We want to find the share of Hf replaced by Ti at which HfS2 (CdI2 type) attains a lattice parameter a of 3.3560 Å, to within 0.0100 Å. This is done with a series of calculations using PBE+D3(BJ) in GPAW 26.7.0. The calculations, however, can only be carried out at 0, 25, 50, 75 and 100 %, and at no other settings.

At 0 %, the initial run gives a value of 3.6072 Å. With the first setting at the end of the range giving a value that is too high, there is only one direction left in which to look. The search therefore continues with 50 %, which yields 3.4941 Å. Since the value moved toward the target but fell short, we go on to 75 % and obtain 3.4309 Å. The previous step moved toward the target without reaching it. We therefore continue to 100 %, where the result is 3.3585 Å. This lies within the tolerance of the target, so the search ends here.

All of the calculations mentioned above appear in the table below, listed in the order in which they were run.

```
share replaced (%)   a (Å)
0                   3.6072
50                  3.4941
75                  3.4309
100                 3.3585
```